Finding the biaxial strain in the (0001) plane that gives Pd4Se3S5 (R3) its wanted volume per atom

At which biaxial strain in the (0001) plane does the volume per atom of Pd4Se3S5 (R3) reach 18.81 Å³, within 0.03 Å³? Calculations with PBE in CP2K 2026.2 answer this. The available runs use -1.6, -0.8, 0, +0.8 and +1.6 %, and nothing lies in between.

The search begins at 0 %, which gives 18.95 Å³. So far the value is too high. We know that stretching a crystal usually gives it more volume. This points to -0.8 % as the next setting, and it yields 18.80 Å³. This meets the target of 18.81 Å³ within the tolerance, after two runs in total. The runs suggest, by interpolation, that exactly 18.81 Å³ lies at about -0.747 %.